**Which of the crystals with the fluorite structure has the wanted longitudinal speed of sound**

The task: find, among 10 crystals with the fluorite structure, a crystal whose longitudinal speed of sound equals 6.366 km/s to within 0.100 km/s. PBEsol calculations in VASP handle one candidate at a time.

Earlier calculations supply the mean nearest-neighbour distance for all candidates. We list them in the table below.

```
candidate  mean nearest-neighbour distance (Å)
ScH2                                      2.05
SrCl2                                     3.00
SrF2                                      2.50
SrH2                                      2.51
CeO2                                      2.34
TiF2                                      2.21
SrBr2                                     3.17
BaCl2                                     3.15
SrI2                                      3.42
PbF2                                      2.55
```

For crystals with the fluorite structure, earlier results link a larger mean nearest-neighbour distance mostly to a lower longitudinal speed of sound. We pick candidates with this in mind.

PbF2 comes first. Its longitudinal speed of sound is 3.710 km/s. Too low, so we turn to a smaller mean nearest-neighbour distance and pick ScH2 (2.05 Å). The result is 8.147 km/s. Fitting a straight line to the last two results places the target at a mean nearest-neighbour distance of about 2.25 Å. TiF2, at 2.21 Å, is the closest of those left, and its result is 6.917 km/s. A linear estimate from the last two results suggests a mean nearest-neighbour distance of roughly 2.28 Å. The closest remaining candidate is CeO2 (2.34 Å), which yields 6.432 km/s. The result satisfies the target 6.366 km/s, so the search ends here. It takes four runs.